The search covers 16 crystals that contain sulfur, with a target mean nearest-neighbour distance of 2.302 Å and a tolerance of 0.030 Å. The mean nearest-neighbour distance of one candidate at a time is calculated with PBEsol in Quantum ESPRESSO. Each candidate is listed below with its mean atomic mass, which is already known.

| candidate | mean atomic mass (u) |
|---|---|
| Zn2CdSe2S (Imm2) | 72.2 |
| AlHgSbS (R3m) | 95.3 |
| ScCd2CuS4 (I-42m) | 57.7 |
| Hg5SeS4 (R3m) | 121.0 |
| Co2NiS4 (spinel) | 43.5 |
| MgBeCdS3 (P3m1) | 40.3 |
| LaNi2PbS6 (Fm-3m) | 65.6 |
| Sn5Se4S (R-3m) | 94.1 |
| Zn7Se3S4 (R3m) | 58.8 |
| Ca5Se4S (Immm) | 54.8 |
| Ag2GeS3 (Cc) | 64.1 |
| NaTaS3 (Amm2) | 60.0 |
| Cd5Hg2TeS6 (R3m) | 91.7 |
| HgPb5Te3S3 (P3m1) | 143.0 |
| Na2SO4 (Fddd) | 20.3 |
| InAgS2 (R-3m) | 71.7 |

As a guide, earlier data on crystals that contain sulfur show that the mean nearest-neighbour distance is mostly larger for those whose mean atomic mass is higher.

1. First, Cd5Hg2TeS6 is calculated. Its mean nearest-neighbour distance is 2.549 Å.
2. With the result too high, the search turns to a lower mean atomic mass. LaNi2PbS6, with 65.6 u, gives 2.432 Å.
3. A linear estimate based on the last two results points to a mean atomic mass of about 36.6 u, and MgBeCdS3, the nearest remaining candidate at 40.3 u, yields 2.285 Å.

The search ends here, since this crystal meets the target within the tolerance.